Identifying, among films with (11-20) faces that contain bismuth, a crystal of given work function

The task is to find which of 9 films with (11-20) faces that contain bismuth has a work function of 3.721 eV, within 0.010 eV. The work function is calculated for one candidate at a time with PBE in GPAW.

The candidates and their mean nearest-neighbour distance, known from earlier calculations, are as follows.

```
candidate,crystal structure,film,mean nearest-neighbour distance (Å)
Al2BiAs(11-20),R3m,6.4 Å,2.55
Sn2Bi3(11-20),–,"12 Å, Sn at the surface",3.02
GaInBi2(11-20),R-3m,8.5 Å,3.00
MnBi(11-20),NiAs type,4.3 Å,2.76
Mn2BiSb(11-20),P-6m2,4.2 Å,2.67
In2Bi(11-20),P6_3/mmc,8.3 Å,3.19
GeBi(11-20),–,"9 Å, Ge at the surface",2.67
VMnBi2(11-20),P-3m1,6.3 Å,2.76
SnBi(11-20),–,"9 Å, Sn at the surface",3.01
```

Within films with (11-20) faces that contain bismuth, earlier results associate a larger mean nearest-neighbour distance mostly with a smaller work function, which guides the choice. The first candidate is Mn2BiSb(11-20), with a calculated work function of 4.316 eV. This is above the target, so a crystal with a larger mean nearest-neighbour distance is taken next: In2Bi(11-20), with a mean nearest-neighbour distance of 3.19 Å. It gives 3.721 eV. This lies within the tolerance, which identifies this crystal as the one sought.